At which biaxial strain in the (0001) plane does the in-plane stress of Ta2Co9Mo (R3m) reach -9.943 GPa, within 0.900 GPa? We answer this with PBEsol calculations in VASP 6.6.1. The available runs cover -1.6, -0.8, +0.8 and +1.6 % and no other settings.

A first run at +1.6 % returns 8.338 GPa. The current result is too high, and more stretching needs more tensile stress. The next run therefore uses -0.8 % and yields -4.819 GPa.

The last two runs, joined by a straight line, point to roughly -1.73 %. At -1.6 %, the nearest available setting, the result is -10.086 GPa. This value falls within the tolerance, and the search concludes.